We want the biaxial strain in the (11-20) plane that brings the strain normal to the plane of CrAuTe2 (P-3m1) to 1.20 %. A deviation of up to 0.20 % is accepted. The runs use PET-OMat-S, in UPET 0.3.1. Bear in mind that the runs are limited to -2, -1, +1 and +2 %.

To begin, we take +2 %. This yields -2.25 %.

The result so far is too low. Physics gives a guide here: a crystal that is stretched in a plane usually gets thinner across it. Following it, we choose +1 % and obtain -1.17 %.

A straight line through the last two runs reaches the target at about -1.2 %. The nearest setting available is -1 %. It gives 1.31 %.

That is close enough to 1.20 %. The search stops after three runs.